For Ga2O3 (C2/m), the strain along [001] under uniaxial stress is sought at which the uniaxial stress comes to −1.9 GPa within 0.3 GPa. The runs use r2SCAN in VASP. Calculations are available only at the following settings: -1.5, -0.75, +0.75 and +1.5 %.

The run at +0.75 % comes first and gives 1.8 GPa.
Because more stretching needs more tensile stress and the value so far is too high, −0.75 % is the setting to try next. It gives −1.8 GPa.
The result meets the target of −1.9 GPa within the tolerance, so no further run is needed. The search took two runs.